Using r2SCAN+D3(BJ) in VASP 6.6.1, we go through 12 single layers that contain phosphorus one by one, looking for a band gap of 1.77 eV within 0.10 eV.

Below is the mean nearest-neighbour distance of each candidate, as found in earlier calculations.

```
candidate,mean nearest-neighbour distance (Å)
AgBiP2Se6,2.325
AsPTe3,2.639
Ti2PTe2,2.593
ZnPS3,2.128
ZrTiP2Cl2,2.483
Zn2PBr,2.354
MoPI,2.556
B4PN3,1.509
AgSbP2Se6,2.326
SiP2,2.240
SiP,2.257
TiPBr,2.495
```

Past results for single layers that contain phosphorus point the way: a larger mean nearest-neighbour distance has mostly come with a smaller band gap, and the choice follows from that.

The search begins with SiP. Its band gap is 2.16 eV.

Being too high, this points towards a larger mean nearest-neighbour distance. The candidate Zn2PBr, with a mean nearest-neighbour distance of 2.354 Å, gives 0.68 eV.

A linear estimate based on the last two results gives a mean nearest-neighbour distance of roughly 2.283 Å. Among those left, AgBiP2Se6 is closest at 2.325 Å. Its result is 1.86 eV.

The calculation for AgBiP2Se6 gives 1.86 eV and meets the target. The search took three runs.